We want the biaxial strain in the (001) plane that brings the mean nearest-neighbour distance of Al2Ga2SnO8 (C2/m) to 1.8768 Å, allowing 0.0010 Å either way. Calculations with PBEsol in VASP settle this. The workflow supports runs at -1, 0, +1 and +2 % and at no other settings.

The starting point is 0 %, with a result of 1.8705 Å. So far the result is too low. We know that stretching a crystal usually moves its atoms apart, and that points the search toward +2 %. The run with +2 % gave 1.8847 Å. Drawing a straight line through the last two results puts the target at about +0.9 %. We run at +1 %, the closest setting available, and get 1.8772 Å. That is inside the tolerance for a target of 1.8768 Å, so we stop after three runs.